### Picking one of the crystals of space group R3m to match an elastic constant C11

Among 15 crystals of space group R3m, I searched for an elastic constant C11 of 403.5 GPa within 10.0 GPa, running PET-MAD-S 1.6+D3(BJ) in UPET 0.3.1 for one candidate at a time. Earlier calculations give the following mean nearest-neighbour distances for the candidates:

```
candidate     mean nearest-neighbour distance (Å)
BaSrCa2N2Cl2                                2.640
Zn2CdHgS4                                   2.391
Al8As5P3                                    2.400
Zn2PBr                                      2.348
SbAsTe2Se                                   2.880
Al2SbAs                                     2.511
ScInN2                                      2.113
Bi3SbSe6                                    2.872
GaCuTeS                                     2.340
Al2Ga2InAs5                                 2.457
Al4GaN5                                     1.889
YSc2InN4                                    2.288
Zn2Cd3Se2S3                                 2.451
Al2TeSe                                     2.546
In5Sb3P2                                    2.663
```

In crystals of space group R3m, the mean nearest-neighbour distance and elastic constant C11 have mostly moved in opposite directions in earlier results: a larger mean nearest-neighbour distance, a lower elastic constant C11. That is used to pick the next candidate. Starting with Zn2Cd3Se2S3, the elastic constant C11 comes out as 88.8 GPa. That is below target. Next is Al4GaN5, with a smaller mean nearest-neighbour distance of 1.889 Å. Result: 408.5 GPa. This crystal meets the target within the tolerance. Total: two runs.